The target is a density of 6.5 g/cm³, within 0.1 g/cm³, among 9 crystals of space group C2/m that contain tellurium. We evaluate the candidates singly with rev-vdW-DF2 in VASP 6.6.1. The known mean atomic mass of all candidates appears in the table below.

| candidate | mean atomic mass (u) |
|---|---|
| TiMoTe4 | 109.04 |
| AlCuSb4Te8 | 114.17 |
| Sb6Te7Se2 | 118.78 |
| In3Te4 | 122.12 |
| Ti2VTe2S4 | 58.90 |
| Sb2Te2Se3 | 105.09 |
| SnBiSbTe4 | 137.12 |
| In2TeSe | 109.05 |
| SnPTe3 | 106.50 |

The search draws on earlier results for crystals of space group C2/m that contain tellurium, in which the density is mostly higher where the mean atomic mass is higher. The search starts with Sb2Te2Se3 and yields 5.6 g/cm³. Too low. The next candidate, SnBiSbTe4, has a higher mean atomic mass (137.12 u) and yields 6.8 g/cm³. A linear estimate from the last two results suggests a mean atomic mass of about 129.11 u. Among those left, In3Te4 is closest with 122.12 u. Its result is 6.5 g/cm³. This crystal is the one the search looks for, so it ends here.